Of 10 crystals of three elements, which reaches a minimum direct gap of 1.396 eV, within 0.200 eV? Calculations with PW91+SOC in GPAW answer this, one candidate at a time. The structures used here were relaxed with PBEsol in advance. For all candidates the mean atomic mass is known and listed below.

```
candidate        mean atomic mass (u)
MgSiN2 (P3m1)                    20.1
Ga3SbP2 (I-4m2)                  65.5
NaAsF6 (Fm-3m)                   26.5
Al2AsP (P-4m2)                   40.0
MgGeN2 (P3m1)                    31.2
Al3SbP2 (I-4m2)                  44.1
Si3Ge5Sn2 (C2)                   68.5
NaPF6 (Fm-3m)                    21.0
InBN2 (P-4m2)                    38.4
GaAlAs2 (P-4m2)                  61.6
```

Earlier results for crystals of three elements show that a higher mean atomic mass mostly goes with a smaller minimum direct gap. This guides the choice of candidates. The first candidate is Si3Ge5Sn2, with a minimum direct gap of 0.555 eV. The value falls short of the target, so the next candidate has a lower mean atomic mass. Ga3SbP2, at 65.5 u, gives 0.348 eV. Against the rule of thumb, Ga3SbP2 moved the result away from the target. The mean atomic mass does not decide alone. Since that is too low, we pick a crystal with a lower mean atomic mass, namely GaAlAs2 at 61.6 u. It gives 0.980 eV. The result lies below the target, so Al3SbP2 is tried next, as its mean atomic mass is lower (44.1 u). It gives 1.034 eV. The result lies below the target, so Al2AsP is tried next, as its mean atomic mass is lower (40.0 u). It gives 1.400 eV. This is within the tolerance, and the search stops at this crystal after five runs.